At what biaxial strain in the (0001) plane is the mean nearest-neighbour distance of Co2Cu3 (R-3m) equal to 2.528 Å, within 0.002 Å? We answer with PET-OMat-S runs in UPET 0.3.1. Runs are possible only at -0.5, 0, +0.5 and +1 %.

The first run, at -0.5 %, gives 2.490 Å. Because stretching a crystal usually moves its atoms apart, a result that is too low calls for 0 % next. It gives 2.503 Å. Drawing a straight line through the last two points puts the target near +0.96 %. We run the nearest setting, +1 %, and get 2.528 Å. This lies within the tolerance, so the search ends after three runs.